At which biaxial strain in the (0001) plane does the strain normal to the plane of Sc4InN5 (R-3m) reach -0.77 %, within 0.08 %? I answered this with PET-OMAD-S calculations in UPET 0.3.1. The only settings available for runs are -1.5, -0.75, +0.75 and +1.5 %.

Starting at -1.5 %, I get 0.76 %. The result so far is too high. Since a crystal that is stretched in a plane usually gets thinner across it, I moved to +0.75 %, which gives -0.39 %. Drawing a straight line through the last two results puts the target near +1.49 %. So next is +1.5 %, giving -0.77 %. The target of -0.77 % is met within the tolerance, and the search stops.